# Finding the biaxial strain in the (0001) plane that gives YScAlN3 (P3m1) the wanted maximum zone-centre phonon frequency without LO shift

At which biaxial strain in the (0001) plane does the maximum zone-centre phonon frequency without LO shift of YScAlN3 (P3m1) reach 654 cm⁻¹, within 1 cm⁻¹? We answer this with calculations using PBEsol in VASP. For this question, the runs are limited to 0, +0.5, +1 and +1.5 %. Other settings cannot be computed here.

The calculation at 0 % comes first and gives 660 cm⁻¹.
Here is what we know so far: the first run used the end of the range, and its value is too high. The remaining settings all lie on one side of it. Trying +1 % next, we get 648 cm⁻¹.
A linear estimate based on the last two runs points to about +0.50 %. At +0.5 %, the nearest available setting, the result is 654 cm⁻¹.
We have hit the target of 654 cm⁻¹ closely enough, so no more runs are needed. In total the search took three runs.